Exercise: a search through sheets that contain iodine for a chosen effective electron mass

The task is to find, among 13 sheets that contain iodine, a crystal whose effective electron mass is 0.35 mₑ within 0.01 mₑ. We use r2SCAN+D3(BJ) in VASP and calculate one candidate after the other.

The table below lists the band gap for each candidate, taken from earlier calculations.

```
candidate           form  band gap (eV)
BiTeI           3 layers           1.02
CuI             5 layers           2.16
SbI3        single layer           2.45
CdI2        single layer           2.90
Hg3AsSe3SI  single layer           2.17
MgI2        single layer           4.26
ZrIN            2 layers           1.72
Cd2I3Cl     single layer           2.70
BiSbS2I2        2 layers           1.94
PbI2            3 layers           2.79
MgZnI4          2 layers           2.47
HgI2            3 layers           1.73
BiI3        single layer           2.92
```

Earlier results tell us something useful here: among sheets that contain iodine, the effective electron mass is mostly larger when the band gap is larger. The choice of candidates follows this trend.

The first candidate is CdI2, and its effective electron mass comes out as 0.47 mₑ. Too high. Next is HgI2, whose band gap is smaller, at 1.73 eV. Its result is 0.26 mₑ. A linear estimate gives a band gap of about 2.23 eV for the target. The nearest remaining candidate is Hg3AsSe3SI (2.17 eV), which gives 0.42 mₑ. From a linear estimate based on the last two runs, the target should lie at a band gap near 1.98 eV. The closest candidate left is BiSbS2I2, with 1.94 eV. Its result is 0.34 mₑ. That meets the target of 0.35 mₑ within the tolerance, so this is the crystal we wanted.